### Selecting among crystals that contain oxygen by minimum direct gap

We look for a crystal with a minimum direct gap of 2.81 eV, within 0.09 eV, among 11 crystals that contain oxygen. Candidates are calculated one at a time with mBJ, using VASP. Structural relaxation was done in advance with HSE06, and these calculations start from the relaxed structures.

For each candidate, the mean atomic mass is already known and is given in the following table.

| candidate | structure | mean atomic mass (u) |
|---|---|---|
| ScAuO2 | R-3m | 68.48 |
| SrTaNO2 | P4mm | 62.91 |
| Zr3TiO8 | I-42m | 37.46 |
| Ba2TaAlO6 | Fm-3m | 57.86 |
| BaTaNO2 | P4mm | 72.86 |
| WO3 | ReO3 type | 57.96 |
| SnPb3O4 | I4mm | 100.54 |
| LaY2Al3O9 | Cm | 36.11 |
| Sr2NbAlO6 | P4/mmm | 39.11 |
| ScNbO4 | I4_1/a | 33.64 |
| ZrO2 | rutile | 41.07 |

The selection is guided by a trend seen in earlier results for crystals that contain oxygen: a higher mean atomic mass mostly comes with a smaller minimum direct gap.

The first candidate is Ba2TaAlO6, and its minimum direct gap comes out at 4.81 eV. This is too high, so the next candidate has a higher mean atomic mass: SnPb3O4, whose mean atomic mass is 100.54 u. It gives 2.43 eV. Since the value is too low, the next choice is BaTaNO2, with a lower mean atomic mass of 72.86 u. The result is 2.82 eV. The result lies within the tolerance, which makes this the crystal the search set out to find.